For MgO (rock salt), the biaxial strain in the (111) plane is sought at which the density comes to 3.414 g/cm³, with a tolerance of 0.010 g/cm³. The runs are PBEsol calculations performed in VASP. The set of settings at which runs are possible is limited to -1.5, 0, +1.5 and +3 %.

The search begins at 0 %, where the value is 3.588 g/cm³.

The current value is too high. It is known that stretching a crystal usually lowers its density. The search therefore moves to +3 %, which yields 3.419 g/cm³. Since this is within the tolerance, the search terminates here, having required two runs.